# Volume per atom as a selection criterion for crystals of space group P6/mmm

Which of 9 crystals of space group P6/mmm has a volume per atom of 45.49 Å³, within 0.80 Å³? The volume per atom is calculated for one candidate at a time with PBE in the unnamed code.

The mean atomic mass of each candidate is already known and is listed below.

| candidate | mean atomic mass (u) |
|---|---|
| BAs5 | 64 |
| Mg2Ti2O3 | 27 |
| Be4Te | 33 |
| ScIn3Rh | 98 |
| Sc2Pb | 99 |
| Mo2Se5 | 84 |
| Ti4Ru | 59 |
| CsSn2 | 123 |
| GaP4 | 39 |

Earlier results for crystals of space group P6/mmm show that those with a higher mean atomic mass mostly have a larger volume per atom. This guides the choice of candidate.

Starting with Ti4Ru, one obtains 23.42 Å³. The value lies below the target, so CsSn2, whose mean atomic mass of 123 u is higher, is calculated next, giving 45.64 Å³. As the value meets the target of 45.49 Å³ within the tolerance, the search ends with this crystal.